Worked exercise: finding the pressure that gives Cu2Se (Pn-3m) a chosen volume per atom

The task is to find the pressure that brings the volume per atom of Cu2Se (Pn-3m) to 22.481 Å³, within 0.080 Å³. Each run is a calculation with PET-OMat-S in UPET. Only the settings 0, 1.5, 3 and 4.5 GPa are available for the calculations.

We begin at 0 GPa. The result is 23.540 Å³. The value so far is too high. We know that pressure lowers the volume per atom. This tells us which side to search. The next setting is 3 GPa, and it gives 22.432 Å³.

The value matches the target within the tolerance. The search is complete after two runs. The exact target of 22.481 Å³ would correspond, by interpolation, to about 2.87 GPa.